The aim is to find, among 13 crystals of four elements, one whose minimum direct gap is 1.78 eV to within 0.20 eV. Each candidate is calculated in turn with AM05, using VASP 6.6.1. The geometries come from an earlier relaxation with PBE.

The table below lists the mean atomic mass of each candidate, which is already known.

| candidate | mean atomic mass (u) |
|---|---|
| Ba2HfPbO6 (P4/mmm) | 76 |
| Zr2HfTiO8 (Pmm2) | 45 |
| Ba3Ti2SnO9 (P4/mmm) | 51 |
| Ba2ZrPbO6 (P4/mmm) | 67 |
| LuYAl2O6 (P-3m1) | 41 |
| La2SiGeO7 (Cm) | 45 |
| TiSnPb2O6 (Pmm2) | 68 |
| Mg3Zn3Cd2O8 (P3m1) | 39 |
| LaYAl2O6 (R32) | 38 |
| BaAl2SnO6 (R32) | 41 |
| LaSc2GaO6 (R3) | 39 |
| Al2In5As3P4 (R3m) | 70 |
| La2Si3N4O3 (P-42_1m) | 39 |

In earlier results for crystals of four elements, the ones whose mean atomic mass is higher mostly have a minimum direct gap that is smaller, so the mean atomic mass is a useful guide here. First up is Al2In5As3P4, with a minimum direct gap of 0.26 eV. Below the target. Ba3Ti2SnO9 has a lower mean atomic mass, 51 u, and gives 1.89 eV. That matches the target of 1.78 eV, and the search ends after two runs.